Tuning Sc3In2N5 (R-3m) to a target maximum zone-centre phonon frequency without LO shift by way of the biaxial strain in the (0001) plane

For Sc3In2N5 (R-3m), the biaxial strain in the (0001) plane is varied until the maximum zone-centre phonon frequency without LO shift is 585.3 cm⁻¹ within 2.0 cm⁻¹. Each run is a MACE-MPA-0+D3(BJ) calculation in MACE 0.3.16. The settings open to us are limited to -1.5, -0.75, 0, +0.75 and +1.5 %.

First run at -0.75 % gives 578.4 cm⁻¹. The result lies below the target, so a second run at 0 % is needed to find the direction. It gives 570.1 cm⁻¹. A straight line through the last two runs reaches the target at about -1.37 %. The nearest available setting is -1.5 %, which gives 586.5 cm⁻¹. This is within the tolerance, so the search ends.